The question was at which share of Sc replaced by Ti the entropy at 298 K of ScRu (CsCl type) reaches 31.1 J/(K·mol of atoms), to within 0.2 J/(K·mol of atoms). I've tried to answer it with PET-OMAD-S calculations in UPET 0.3.1. We can run at 0, 25, 50, 75 and 100 %, but not at anything in between or beyond those.

To begin with I did a run at 50 % and got 28.9 J/(K·mol of atoms). Too low, then, though from one point there's no telling which way to go. I therefore did a second run at 100 %, which came out at 26.7 J/(K·mol of atoms). That step went the wrong way, so the next run was at 0 %, on the other side. It gave 31.1 J/(K·mol of atoms). That falls within the tolerance, so no further runs were needed.